Target: an electron affinity of 4.4 eV, within 0.1 eV. Candidates: 12 single layers that contain selenium. Each is calculated in turn with PBE in Quantum ESPRESSO. The geometries come from a prior relaxation with PBEsol. Known values of the band gap from earlier calculations are listed for all candidates.

```
candidate  band gap (eV)
HfSeS               0.74
WMoTe2Se2           1.32
Bi2Te2Se            0.90
GeSnSe3S            0.28
PtSnSe4             0.84
HgSbSe2S            0.80
CrPSe4              0.30
Sn2SeS              1.00
MoSe2               1.59
MoTeSe              1.21
Hf2Se3S             0.55
HgPSe2S             1.46
```

For single layers that contain selenium, earlier results link the band gap to the electron affinity. A larger band gap mostly means a smaller electron affinity. Candidates are chosen accordingly. The first candidate is GeSnSe3S. Its electron affinity comes out as 5.6 eV. Since the value is too high, Sn2SeS follows. Its band gap of 1.00 eV is larger. The calculation gives 3.3 eV. The last two results define a straight line. It reaches the target near a band gap of 0.66 eV. HfSeS is the nearest candidate left, at 0.74 eV. It gives 5.0 eV. By a straight line through the last two points, the target needs a band gap of about 0.83 eV. Of the remaining crystals, PtSnSe4 is closest with 0.84 eV. It yields 4.6 eV. A straight line through the last two results puts the target at a band gap of about 0.89 eV. Among those left, Bi2Te2Se comes nearest, at 0.90 eV. It gives 4.5 eV. This is the crystal looked for. The search concludes.